The task is to find, among 11 crystals of space group Immm that contain palladium, a crystal with a shear modulus of 77.00 GPa within 3.00 GPa. We use MACE-MPA-0 in MACE 0.3.16 and treat the candidates one by one.

The following table gives, for every candidate, the volume per atom known from earlier calculations.

```
candidate,volume per atom (Å³)
Ni3Pd2,12.9
Ni2Pd,12.5
Fe3Pd,13.0
PdRh2,14.5
Co2PdSi6,13.9
Ni5Pd2,12.3
Pd3Pt2,15.4
MnFeNi5Pd,12.0
CoPd2Si6,15.1
NiPd2Si6,15.4
Co4Pd,12.0
```

The choice of the next candidate follows a trend seen in earlier results for crystals of space group Immm that contain palladium: a larger volume per atom mostly comes with a lower shear modulus.

A first calculation, for CoPd2Si6, returns 19.10 GPa. This result is too low, so we turn to a crystal with a smaller volume per atom: Ni5Pd2, whose volume per atom is 12.3 Å³. It gives 77.74 GPa. Here the result agrees with the target of 77.00 GPa, which identifies this crystal as the one sought.